At which biaxial strain in the (100) plane does the mean nearest-neighbour distance of Nb2AsP (Imm2) reach 2.554 Å, within 0.001 Å? Calculations with PBEsol in VASP 6.6.1 are used to find out. The available settings are limited to -1, 0, +1 and +2 %.

The first run, at -1 %, gives 2.535 Å. The value so far is too low. Since stretching a crystal usually moves its atoms apart, the next run uses +1 %, which gives 2.548 Å. The last two runs, joined by a straight line, suggest about +1.9 %. At +2 %, the nearest setting on offer, the result is 2.555 Å. At +2 % the result is 2.555 Å, which meets the target of 2.554 Å. That took three runs.